This section determines, by SevenNet-l3i5 calculations in SevenNet 0.13.0, the biaxial strain in the (001) plane for which the in-plane stress of CdCu2SnS4 (I-42m) is 1.3 GPa, within 0.2 GPa. Runs are restricted to the settings -2.4, -1.2, +1.2 and +2.4 %.

The initial run is made at -1.2 % and gives -0.8 GPa. At this stage the result was too low. It is known that more stretching needs more tensile stress. Accordingly, the search moved to +1.2 %, where the calculated value was 0.7 GPa.

A linear estimate from the last two runs places the target near +2.2 %. The closest available setting is +2.4 %, which gives 1.4 GPa. The result 1.4 GPa at +2.4 % meets the target, and the search ends after three runs.